Among 9 crystals of four elements, we look for a band gap of 2.73 eV, allowing 0.10 eV. Candidates are calculated one after another with PBE0@PBE in GPAW 26.7.0. All structures had been relaxed with PBE before these calculations. We list the known mean atomic mass for each candidate here.

```
candidate	structure	mean atomic mass (u)
CaPt3PbO8	R3m	73.89
SiGeSnO6	P2	35.05
YAl4GaN6	Cm	29.22
Si2GeSnO8	Pmmm	31.29
K4Si7Sn5P12	Pm	47.08
Rb2SnPbI6	P4/mmm	125.82
Ga2Tl2Te3S	Cmcm	120.38
LiAgGeO3	Pmm2	39.24
ZnHgSn2O6	R3	59.94
```

Earlier results for crystals of four elements show that those with a higher mean atomic mass mostly have a smaller band gap, which guides our choice among them.

Our first calculation, for CaPt3PbO8, yields 2.45 eV.

Since the value falls short, we try ZnHgSn2O6, whose mean atomic mass is lower at 59.94 u. It gives 2.67 eV.

This crystal fits the search, and no further candidates need to be checked.